## Search among crystals that contain cobalt for a given density

Goal: find which of 12 crystals that contain cobalt has a density of 7.315 g/cm³, within 0.100 g/cm³. The density is calculated for one candidate at a time with PET-OMat-S in UPET.

The mean atomic mass is already known for every candidate and is listed below.

| candidate | mean atomic mass (u) |
|---|---|
| Co3Cu2Pt2 (I4/mmm) | 99 |
| Al3CoRu2 (P-3m1) | 57 |
| ZrTaCo4Si4 (Cmmm) | 62 |
| Co5Ni4Pd (P3m1) | 64 |
| Li2CrCoP2 (P-4m2) | 31 |
| Co3SiGe (P3m1) | 56 |
| Mn2FeCo (Heusler) | 56 |
| FeCo2Sn3 (Cmmm) | 88 |
| VAlCo2 (Heusler) | 49 |
| Fe2CoNi2Pd3 (Amm2) | 76 |
| In8CoCuPd2 (I4/mmm) | 104 |
| Ta2Co4Si3Ge (Amm2) | 75 |

Earlier results for crystals that contain cobalt show that those with a higher mean atomic mass mostly have a higher density. This guides the choice.

1. The first candidate is Fe2CoNi2Pd3. Its density comes out as 9.755 g/cm³.
2. Since the value is too high, VAlCo2 is tried next for its lower mean atomic mass of 49 u. It gives 6.832 g/cm³.
3. Since the value is too low, Co3SiGe is tried next for its higher mean atomic mass of 56 u. It gives 7.405 g/cm³.

Close enough to 7.315 g/cm³, so this crystal is the one looked for.